Buckingham calculations in LAMMPS 22 Jul 2025 are used to find at which pressure the density of TiO2 (C2/m) equals 3.783 g/cm³, within 0.006 g/cm³. Calculations can be carried out only at the following settings: 0, 2, 4 and 6 GPa.

The first run, at 0 GPa, gives 3.704 g/cm³. Because pressure raises the density, a value that is too low indicates which side to search next. The choice is 4 GPa, giving 3.782 g/cm³. This is within the tolerance of the target, and the search ends.